At which biaxial strain in the (001) plane does the volume per atom of Ti4VCN4 (Immm) reach 9.247 Å³, within 0.020 Å³? This is answered by calculations with r2SCAN in VASP. The possible settings for a run are limited to -1.6, -0.8, 0, +0.8 and +1.6 %, so the answer has to be found among these values.

We begin at 0 %, which yields 9.448 Å³. Because stretching a crystal usually gives it more volume, a result that is too high tells us which side to search next. The protocol takes −1.6 % and obtains 9.240 Å³. With this the target of 9.247 Å³ is met within the tolerance, and the search is complete.